**Searching crystals that contain antimony for a wanted density**

I am searching 10 crystals that contain antimony for a density of 4.704 g/cm³, within 0.100 g/cm³, calculating one candidate at a time with MS0 in VASP 6.6.1.

Known beforehand for all candidates: the mean atomic mass, as follows.

```
candidate	mean atomic mass (u)
Al2InSb2As (P3m1)	81.2
GaB2SbP2 (P3m1)	45.8
AlB2SbP2 (P3m1)	38.7
CaCuSb (P6_3/mmc)	75.1
Al2Ga2GeSb2Te (C2)	79.6
Al3SbAsP (Imm2)	51.4
Ba2AuSb (Heusler)	148.3
Al2InSb2P (P3m1)	73.9
Ga2In2Sb3As (R3m)	101.2
SiSnPb2Sb4 (I-4)	131.0
```

Among crystals that contain antimony, a higher mean atomic mass has mostly gone with a higher density in earlier results, so I let that guide the choice. For Ba2AuSb, the first candidate, the result is 7.015 g/cm³. Too high. I moved to Al2InSb2As, whose mean atomic mass is lower (81.2 u), and got 4.633 g/cm³. That matches 4.704 g/cm³ within tolerance, so I have my crystal.